A screen of crystals that contain indium for a chosen band gap

We search 13 crystals that contain indium for one with a band gap of 1.8 eV to within 0.1 eV, running PBE calculations in GPAW 26.7.0 one candidate at a time. All calculations start from structures relaxed earlier with PBEsol.

Below, each candidate is listed with its mean atomic mass, which we already know.

| candidate | structure | mean atomic mass (u) |
|---|---|---|
| In3SbP2 | C222 | 88 |
| Cs2LiInI6 | P4/mmm | 115 |
| Cs4Li2GaInCl12 | I4/mmm | 58 |
| AlInAsP | Pmn2_1 | 62 |
| Al2InP3 | I-4m2 | 44 |
| BaIn2SnO6 | P4/mmm | 58 |
| ZnAlInO4 | R3m | 39 |
| LuGa2InO6 | Cm | 53 |
| InP | I4/mcm | 73 |
| NaInSe2 | R-3m | 74 |
| ScAl2InO6 | P-3m1 | 31 |
| InPt3 | Cu3Au type | 175 |
| In2SbP | P3m1 | 96 |

Earlier results for crystals that contain indium show that those with a higher mean atomic mass mostly have a smaller band gap. We use this to guide the choice.

We start with BaIn2SnO6, whose band gap comes out as 0.0 eV.

Since the result is below the target, we pick a crystal with a lower mean atomic mass, namely ScAl2InO6 (31 u). It gives 3.0 eV.

A linear estimate from the last two results points to a mean atomic mass near 42 u. Among those left, Al2InP3 is closest with 44 u, and its result is 1.6 eV.

Linear estimate from the last two results: a mean atomic mass of about 42 u. The nearest remaining candidate is ZnAlInO4, with 39 u, and it gives 1.8 eV.

This crystal is the one we were looking for, and the search stops here.